The question is which uniaxial strain along z gives BaTiO3 (cubic perovskite) a band gap of 1.78 eV, allowing 0.01 eV. It is settled by LDA calculations in the unnamed code. Runs exist for 0, +0.6, +1.2, +1.8, +2.4 and +3 % only.

A first calculation at +2.4 % returns 1.72 eV. The result falls short of the target. To find the direction, a second run follows at +1.8 % and yields 1.75 eV.

The last two runs, joined by a straight line, point to roughly +1.20 %. +1.2 % is the closest setting available and yields 1.78 eV. Here the result is close enough to 1.78 eV to fall within the tolerance, which ends the search.